# Search over pressure for a target lattice parameter c of LaAgSb2 (P4/nmm)

Which pressure gives LaAgSb2 (P4/nmm) a lattice parameter c of 10.3614 Å, to within 0.0300 Å? This is determined by calculations with PBEsol in Quantum ESPRESSO. Only the settings 0, 2, 4 and 8 GPa are available for runs.

The first run, at 0 GPa, gives 10.6545 Å.
The search moves to 4 GPa, because the value is too high and pressure usually shortens the lattice parameters. At 4 GPa the result is 10.3768 Å.
This matches the target within tolerance. Two runs in total.